The question is which of 12 elemental crystals has a Drude plasma energy of 4.5 eV, within 0.2 eV. We calculate the Drude plasma energy one candidate at a time, with LDA in FLEUR. The crystal structures were relaxed beforehand with PBEsol.

Earlier calculations give the Fermi velocity of each candidate, as listed below.

```
candidate  structure  mean Fermi velocity (×10⁵ m/s)
Ti               fcc                           3.614
Au               fcc                          13.292
Mo               bcc                           8.034
K                bcc                           8.216
Nb               bcc                           5.762
Zr               fcc                           5.093
In               hcp                          13.312
Pt               fcc                           4.356
Lu               hcp                           3.326
Re               fcc                           7.461
Ag               fcc                          14.179
Hf               fcc                           4.828
```

In earlier results for elemental crystals, the Fermi velocity and the Drude plasma energy mostly rise together: a higher Fermi velocity tends to come with a higher Drude plasma energy. This informs which candidate we take.

We start with In, which gives 9.9 eV.

Too high. The next candidate, Lu, has a lower Fermi velocity of 3.326 ×10⁵ m/s and gives 4.4 eV.

This is the crystal we were looking for, and the search ends here.